Finding the pressure that gives GaInP2 (P3m1) a chosen minimum direct gap

Calculations with SCAN in GPAW 26.7.0 determine the pressure that brings the minimum direct gap of GaInP2 (P3m1) to 1.073 eV within 0.006 eV. Geometries come from a relaxation with PBEsol. Of all settings, only 0, 0.5, 1 and 1.5 GPa can be used for runs.

At 1.5 GPa: 1.116 eV.

0.5 GPa is tried next, as the first run, made at the outermost setting, came out too high and left settings on one side only. Result: 1.054 eV.

The last two runs, joined by a straight line, put the target near 0.81 GPa. At 1 GPa, the closest setting available: 1.085 eV.

The available settings cannot reach 1.073 eV within tolerance. It falls between the results for the neighbours 0.5 GPa and 1 GPa, of which 1 GPa is nearer at 1.085 eV. Linear interpolation suggests a setting of about 0.81 GPa.